The share of In replaced by Ga at which the lattice parameter a of InS (Pnnm) comes to 4.42 Å, within 0.01 Å, is sought. Calculations were performed with PBEsol in VASP. No settings other than 0, 25, 50, 75 and 100 % were considered in the calculations.

The search is started at 75 %, where 4.54 Å is obtained. As the value is too high and a single run gives no direction, a further run at 25 % is required. It gives 4.42 Å. The target 4.42 Å is thereby reached within the tolerance, and no further runs were made.